The pressure required for the density of Cd2AsCl (P3m1) to reach 4.98 g/cm³, within a tolerance of 0.05 g/cm³, is located by a series of PBEsol runs in GPAW. The accessible settings were limited to 0, 1.5, 3, 4.5 and 6 GPa, and no intermediate values were considered.

A value of 4.89 g/cm³ results from the initial calculation at 0 GPa. The value obtained so far was too low. Since pressure raises the density, the search was moved to 1.5 GPa, where 5.14 g/cm³ was obtained. No setting meets the tolerance. The neighbouring settings 0 GPa and 1.5 GPa give results either side of the target of 4.98 g/cm³, but neither lies close enough. The nearer is 0 GPa, with 4.89 g/cm³, and a straight line between the two results reaches 4.98 g/cm³ at about 0.5 GPa.